Search over biaxial strain in the (0001) plane for a target density of GaBAsN (P-6m2)

To find the biaxial strain in the (0001) plane giving GaBAsN (P-6m2) a density of 4.29 g/cm³ (tolerance 0.01 g/cm³), a series of rev-vdW-DF2 calculations was run in Quantum ESPRESSO. Settings other than -1, -0.5, 0, +0.5 and +1 % cannot be run.

Run 1 at 0 % gives 4.33 g/cm³.
The last value is too high. Because stretching a crystal usually lowers its density, the search moves to +0.5 %. The result there is 4.29 g/cm³.
This meets the target of 4.29 g/cm³ within the tolerance, and the search stops here.